# Finding the thickness of a film with (001) faces that gives CsCl (rock salt) a chosen electron affinity

At what thickness of a film with (001) faces does the electron affinity of CsCl (rock salt) come to 0.853 eV, give or take 0.010 eV? This search answers the question with HSE06@PBE calculations run in GPAW. The atomic positions and cell shapes had already been relaxed with PBEsol, not with the method used for these calculations. Runs are available at 3.4, 6.9, 10.3 and 13.8 Å and at no other settings.

Starting at 6.9 Å, we get a result of 0.889 eV. This is too high. With a single run we cannot tell which direction to move, so a second run is made at 10.3 Å. It gives 0.882 eV.

The result moved the right way but is still short of the target, so we go on to 13.8 Å, which gives 0.847 eV. The result is close enough to the target of 0.853 eV, and no further runs are needed.

For reference, the runs are listed below in the order in which they were made.

```json
[
  {"thickness (Å)": 6.9, "electron affinity (eV)": 0.889},
  {"thickness (Å)": 10.3, "electron affinity (eV)": 0.882},
  {"thickness (Å)": 13.8, "electron affinity (eV)": 0.847}
]
```